Our goal is to find, among 11 crystals with the rock-salt structure, a crystal with an elastic constant C11 of 206.9 GPa, to within 5.0 GPa. The elastic constant C11 is calculated with PBE in CP2K 2026.2, one candidate at a time. The table below lists the mean nearest-neighbour distance for each candidate, taken from earlier calculations.

\begin{tabular}{lr}
\hline
candidate & mean nearest-neighbour distance (Å) \\
\hline
InAs & 2.884 \\
LaBi & 3.335 \\
ZrGe & 2.746 \\
TaGe & 2.629 \\
LaAs & 3.103 \\
LaN & 2.665 \\
LaSb & 3.280 \\
LuSe & 2.821 \\
YBi & 3.178 \\
PtSe & 2.653 \\
LaP & 3.032 \\
\hline
\end{tabular}

Earlier results for crystals with the rock-salt structure show that those with a larger mean nearest-neighbour distance mostly have a lower elastic constant C11, and we use this to guide the choice.

The first candidate is LaBi, which gives 119.0 GPa.

As the result falls short of the target, LaP, with a smaller mean nearest-neighbour distance of 3.032 Å, is calculated next and gives 166.5 GPa.

The linear estimate from the last two results is a mean nearest-neighbour distance of about 2.774 Å. We take ZrGe (2.746 Å), the closest one left, and get 259.8 GPa.

If we draw a straight line through the last two points, the target sits near a mean nearest-neighbour distance of 2.908 Å. The nearest remaining candidate is InAs, at 2.884 Å, which gives 128.4 GPa.

From the last two results, a straight line says we need a mean nearest-neighbour distance of roughly 2.802 Å. Among the remaining crystals, LuSe is nearest with 2.821 Å. Its result is 206.3 GPa.

This result is close enough to 206.9 GPa, which makes it the crystal we were after.